For Si3Ge (R3m), we look for the biaxial strain in the (0001) plane that brings the maximum zone-centre phonon frequency without LO shift to 486 cm⁻¹, allowing a deviation of 2 cm⁻¹, and we do so by running LDA calculations in CP2K 2026.2. In answering this, we are restricted to the settings at which a run can be made, namely -1.5, -0.75, 0, +0.75 and +1.5 %.

Starting at 0 %, we obtain 502 cm⁻¹. The value is above the target, but from one run alone we cannot tell in which direction to go. A second run at -1.5 % gives 517 cm⁻¹. The straight line through the two most recent runs crosses the target at about +1.60 %. Taking the closest available setting, +1.5 %, we find 486 cm⁻¹. The result therefore lies close enough to the target of 486 cm⁻¹, and we stop after three runs.